We have 9 films with (11-20) faces and want the one whose electron affinity is 4.748 eV, give or take 0.100 eV. Using PBE in CP2K, we compute the electron affinity candidate by candidate. Before these calculations, the crystal structures were relaxed with a different method, PBEsol. From earlier calculations we already know the band gap of each candidate:

\begin{tabular}{lrrr}
\hline
candidate & crystal structure & film & band gap (eV) \\
\hline
NaYSO(11-20) & P3m1 & 4.2 Å & 2.67 \\
GaIn4SbAs4(11-20) & R3m & 6.5 Å & 0.32 \\
Al4InAs3P2(11-20) & R3m & 8.0 Å & 1.21 \\
ZnSiN2(11-20) & R3m & 4.6 Å & 1.09 \\
BN(11-20) & wurtzite & 7.6 Å & 3.99 \\
GaAlP2(11-20) & R3m & 9.6 Å & 0.99 \\
Sc3InN4(11-20) & R-3m & 8.0 Å & 0.52 \\
SrPbF4(11-20) & R-3m & 6.2 Å & 4.40 \\
Ga5As3P2(11-20) & R3m & 5.9 Å & 0.28 \\
\hline
\end{tabular}

We can use a trend from earlier results. For films with (11-20) faces, the electron affinity is mostly smaller where the band gap is larger.

1. We begin with BN(11-20), which gives 2.633 eV.
2. The value is too low. Going to a smaller band gap, the next candidate is Al4InAs3P2(11-20) at 1.21 eV, giving 4.264 eV.
3. Going by a straight line through the last two points, a band gap of about 0.39 eV should hit the target. The nearest candidate left is GaIn4SbAs4(11-20) (0.32 eV), giving 4.506 eV.
4. Below the target, so we choose Ga5As3P2(11-20), whose band gap of 0.28 eV is smaller, and obtain 4.755 eV.

This crystal meets the target, and we stop after four runs.